Worked exercise: from a list of 13 crystals that contain phosphorus, identify one with a minimum direct gap of 8.377 eV, give or take 0.080 eV. The calculations use PBEsol0 in VASP and are done one by one. Before these calculations were made, each structure was relaxed using r2SCAN.

The table lists the candidates together with their mean atomic masses, which are already known.

\begin{tabular}{lr}
\hline
candidate & mean atomic mass (u) \\
\hline
Ga3AsP2 (Imm2) & 58 \\
Sc3Al3Ga2P8 (Cmm2) & 38 \\
B2AsP (Cm) & 32 \\
AlGa3TlP5 (R3m) & 60 \\
AlIn4P5 (R3m) & 64 \\
AlGa4P4N (R3m) & 44 \\
CsP2H5O8 (P-1) & 20 \\
Ga3In3Sb5P (Pm) & 99 \\
Ga3In3As5P (Pmm2) & 80 \\
In3AsP2 (Imm2) & 80 \\
Al3GaInP5 (R3m) & 42 \\
AlB4P4N (R3m) & 21 \\
Al3AsP2 (Imm2) & 36 \\
\hline
\end{tabular}

For crystals that contain phosphorus, earlier results indicate that the minimum direct gap is mostly smaller where the mean atomic mass is higher. We let this steer the search.

We begin with Ga3In3As5P, and its minimum direct gap is found to be 1.514 eV. Too low, so a lower mean atomic mass is wanted. We take CsP2H5O8 (20 u), which yields 8.333 eV. CsP2H5O8 meets the target with 8.333 eV, after two runs.